# Memo: biaxial strain in its plane needed to reach a target minimum direct gap for ZrHfS4 (single layer)

Target: a minimum direct gap of 1.453 eV for ZrHfS4 (single layer), within 0.020 eV. The setting varied is biaxial strain in its plane, and the minimum direct gap is calculated with PBE using ABINIT 10.8.3. Prior to the calculations, each structure was relaxed with PBEsol. Only the following settings can be checked: 0, +0.75, +1.5 and +3 %.

Starting at 0 % yields 1.138 eV. The first run used the setting at one end of the range, and its value came out too low. Only settings on one side remain, so +0.75 % is next. It gives 1.227 eV. The next setting comes from a straight line through the last two runs, which hits the target at roughly +2.65 %. Nearest available is +3 %, with 1.459 eV. Since this is within tolerance, the search ends after three runs.